### The maximum zone-centre phonon frequency without LO shift of crystals of the CsCl type that contain copper compared with a target value

Which of 12 crystals of the CsCl type that contain copper has a maximum zone-centre phonon frequency without LO shift of 208.3 cm⁻¹, within 4.0 cm⁻¹? The maximum zone-centre phonon frequency without LO shift is calculated with PBEsol in VASP, one candidate at a time.

The table below lists the bulk modulus of each candidate, taken from earlier calculations.

| candidate | bulk modulus (GPa) |
|---|---|
| GdCu | 72.5 |
| HfCu | 142.1 |
| NiCu | 193.2 |
| TaCu | 205.9 |
| CuPd | 185.2 |
| ScCu | 97.3 |
| CuIr | 269.7 |
| CuRh | 215.5 |
| YCu | 77.6 |
| ZrCu | 129.0 |
| NbCu | 185.5 |
| ZnCu | 135.2 |

Earlier data on crystals of the CsCl type that contain copper show a tendency that helps here. Those with a higher bulk modulus mostly also have a higher maximum zone-centre phonon frequency without LO shift, and the next candidate is chosen accordingly.

First calculated is ScCu, and the result is 194.3 cm⁻¹. Since the result lies below the target, we turn to a crystal with a higher bulk modulus. This is ZnCu, at 135.2 GPa, and it gives 210.2 cm⁻¹. This is close enough to 208.3 cm⁻¹, so this crystal is the answer to the search.